Finding the biaxial strain in the (11-20) plane that gives Ag (hcp) a chosen volume per atom

The volume per atom of Ag (hcp) should come to 16.496 Å³, within 0.020 Å³. The question is which biaxial strain in the (11-20) plane achieves this. Runs with PBEsol in GPAW are used to find out. Only -1.5, -0.75, 0, +0.75 and +1.5 % can be used. Other settings are not available for runs.

At 0 %, the first calculation gives 16.695 Å³. So far the result is too high. Since stretching a crystal usually gives it more volume, the search moves to -1.5 %. That run gives 16.484 Å³. The result meets the target of 16.496 Å³ within the tolerance. The search stops after two runs. Interpolated between the runs, the value would be exactly 16.496 Å³ at about -1.415 %.